## Searching crystals of space group P-42m that contain nitrogen for a target lattice parameter a

Which of 10 crystals of space group P-42m that contain nitrogen has a lattice parameter a of 5.456 Å, within 0.040 Å? The lattice parameter a is calculated with PET-MAD-S 1.6 in UPET 0.3.1, one candidate at a time.

For all candidates, the mean atomic mass is known in advance:

| candidate | mean atomic mass (u) |
|---|---|
| In4As2PN | 81.8 |
| Y2TiAlN4 | 38.6 |
| ScGa6InN8 | 43.1 |
| ScAlGa2N4 | 33.4 |
| YTi2AlN4 | 33.5 |
| Al5Ga2AsN8 | 28.8 |
| Al5Ga2InN8 | 31.3 |
| AlGa6InN8 | 42.0 |
| In4AsPN2 | 74.1 |
| Al2InBN4 | 29.5 |

Earlier results hold a useful trend for crystals of space group P-42m that contain nitrogen. Their lattice parameters a mostly rise with their mean atomic masses, so a higher mean atomic mass points to a larger lattice parameter a, and this guides the choice. First comes AlGa6InN8, whose lattice parameter a is 4.545 Å. This is too low, so the next candidate has a higher mean atomic mass: In4As2PN, at 81.8 u. It gives 5.755 Å. The linear estimate from the last two results places the target near a mean atomic mass of 72.0 u. The closest candidate left is In4AsPN2 (74.1 u), which yields 5.473 Å. This crystal is the one sought, and the search ends.